Adjusting pressure to reach a set lattice parameter c for HfSnO4 (P-4m2)

The lattice parameter c of HfSnO4 (P-4m2) is to be brought to 5.09 Å (tolerance 0.01 Å) by varying the pressure. Each run uses PBEsol in SIESTA. Available settings for the runs: 0, 5, 10, 15 and 20 GPa. No other values can be run.

First run at 10 GPa: 5.19 Å. So far the value is too high. The next run uses 15 GPa, chosen because pressure usually shortens the lattice parameters. It gives 5.14 Å. The last two runs, joined by a straight line, put the target near 20.0 GPa. At 20 GPa, the nearest setting, the result is 5.09 Å. The target was 5.09 Å, and this result is within tolerance. Done.